For Na3ClO (Pm-3m), we look for the biaxial strain in the (111) plane that brings the mean nearest-neighbour distance to 2.374 Å, to within 0.002 Å, using PBEsol+D3(BJ) calculations in GPAW. The available settings are limited to -2, -1, 0, +1 and +2 %.

We start at +2 %, which gives 2.401 Å.

The value so far is too high. Since stretching a crystal usually moves its atoms apart, the next run uses 0 %, which gives 2.387 Å.

The last two runs, joined by a straight line, suggest about −1.9 %. At −2 %, the nearest setting on offer, the result is 2.361 Å.

Drawing a straight line through the last two results puts the target near −1.0 %. We run the nearest available setting, −1 %, and get 2.374 Å.

This is close enough to 2.374 Å, and the search ends.